At which strain along [11-20] under uniaxial stress does InP (wurtzite) have a minimum direct gap of 1.045 eV, within 0.004 eV? To be answered by r2SCAN calculations in the unnamed code. Runs are available only at -2.4, -1.6, -0.8 and 0 %.

At -0.8 %: 1.074 eV.

To see which way to go from a value that is too high, run at 0 %. It gives 1.098 eV.

A line through the last two results gives about -1.77 %. Nearest setting is -1.6 %, result 1.045 eV.

This is within the tolerance around the target of 1.045 eV, so the search ends here after three runs.